This section records a search for the biaxial strain in the plane normal to [001] that brings the band gap of GeO2 (rutile) to 1.09 eV, with a tolerance of 0.01 eV. All runs use PBE in the unnamed code. Calculations are available only at the following settings: -1.97, 0, +1.46 and +4.62 %.

At 0 %, the first run yields 1.23 eV.
That exceeds the target, but one point alone does not indicate which way to go. A second run at +1.46 % gives 1.14 eV.
Continuing in the same direction, the next run is made at +4.62 %, and gives 1.09 eV.
That is close enough to 1.09 eV, and no further runs are made. In total three runs were needed.

All of the runs mentioned so far are collected below, in the sequence in which they were made.

| strain (%) | band gap (eV) |
|---|---|
| 0 | 1.23 |
| 1.46 | 1.14 |
| 4.62 | 1.09 |